The isotopically pure lattice thermal conductivity at 300 K of AlInAs2 (P-4m2) is to be brought to 19.57 W/(m K), with a tolerance of 0.06 W/(m K), by varying the pressure. All values are obtained from PBEsol calculations in VASP. It is assumed that runs are possible at 0, 0.5, 1 and 2 GPa and at no other settings.

A starting value of 19.76 W/(m K) is obtained at 0 GPa. The first run is made at an extreme setting and yields a value that is too high. The remaining settings all lie on one side of it, so 0.5 GPa is chosen next. The result is 19.60 W/(m K). This is within the tolerance, and the search is ended.